Exercise: at which share of Zr replaced by Ti does the maximum zone-centre vibration frequency of Zr3HfO8 (Amm2) reach 705.00 cm⁻¹, within 5.00 cm⁻¹? We answer this with PBEsol calculations in the unnamed plane-wave code. Consider only 0, 33.3, 66.7 and 100 %, since runs at any other setting are not possible here.

The first run, at 66.7 %, gives 734.81 cm⁻¹.

This is too high. One run does not show which direction lowers the value, so a second run is made at 33.3 %. It gives 708.02 cm⁻¹.

The tolerance is satisfied, and the search is complete.